To find a minimum direct gap of 7.912 eV, within 0.200 eV, among 11 crystals of four elements, we evaluate the candidates one at a time with PBE0@PBE in GPAW. The structures we use had previously been relaxed with a different method, LDA.

We already know the mean atomic mass of every candidate and list it below.

| candidate | mean atomic mass (u) |
|---|---|
| Ba3ZrHf2O9 (P4/mmm) | 66.9 |
| Ba2CaTeO6 (I4/m) | 53.8 |
| SrCaHf2O6 (Imm2) | 58.1 |
| AlGaSbAs (R3m) | 73.3 |
| ZnCdHgS3 (Imm2) | 79.1 |
| CsHgSbSe3 (Cmc2_1) | 115.4 |
| Sr2MgWO6 (I4/m) | 47.9 |
| K2PtSeS (Pmmm) | 76.9 |
| LiYS2O8 (Amm2) | 24.0 |
| NbPb2BiO6 (Pmm2) | 81.2 |
| BaSn2PbO6 (P4/mmm) | 67.8 |

The search draws on a trend among crystals of four elements: in earlier results, those with a higher mean atomic mass mostly show a smaller minimum direct gap. First in line is NbPb2BiO6, with a calculated minimum direct gap of 3.193 eV. Since the value is too low, the search moves to LiYS2O8, whose mean atomic mass is lower at 24.0 u. Its result is 8.181 eV. Since the value is too high, the search moves to Sr2MgWO6, whose mean atomic mass is higher at 47.9 u. Its result is 5.620 eV. No untried candidate has a mean atomic mass between 24.0 u and 47.9 u, the range in which the results so far and the guiding rule place the wanted crystal. The search therefore ends here, after three runs. It comes closest to the target of 7.912 eV with LiYS2O8, at 8.181 eV.